Target: a mean nearest-neighbour distance of 2.1623 Å, within 0.0200 Å, among 13 crystals that contain indium. Each candidate is calculated separately with PET-MAD-S 1.6 in UPET.

Known mean atomic mass for all candidates:

```
candidate,structure,mean atomic mass (u)
GaInN2,P4/mmm,53
Sc3InN4,P-6m2,38
YInMoSnS8,I-4m2,56
Ga3In2Sb5,R3m,105
AlInAs2,R3m,73
In4B2As3P3,Cm,67
In8Ag6BiSb,Cm,119
CsKInAgCl6,F-43m,61
In4SbAsP2,R3m,90
Al2InAsP2,P3m1,51
Al2In3As5,R3m,77
AlGa6InSb8,F-43m,96
Be2InCuS4,I-42m,41
```

Past results on crystals that contain indium point one way. A higher mean atomic mass usually comes with a larger mean nearest-neighbour distance, and that helps decide what to try. Candidate 1 is AlGa6InSb8, with a mean nearest-neighbour distance of 2.6718 Å. The result is above the target, so the next candidate should have a lower mean atomic mass. Be2InCuS4 has 41 u and comes out at 2.2025 Å. That's too high, so next is a crystal with a lower mean atomic mass: Sc3InN4, at 38 u. It gives 2.1501 Å. This result fits, so this crystal is the answer and the search ends.